We sought the strain along [0001] under uniaxial stress at which the density of Mg4ZnHgAs4 (P3m1) reached 5.363 g/cm³ to within 0.007 g/cm³, using HSE06 calculations in VASP. Runs were possible only at -4.5, -3, -1.5 and 0 %.

We started at 0 %, which gave 5.273 g/cm³. The result so far was too low. It is known that stretching a crystal usually lowers its density, so −3 % was chosen next and gave 5.366 g/cm³. That result lay close enough to the target of 5.363 g/cm³, so no further runs were made.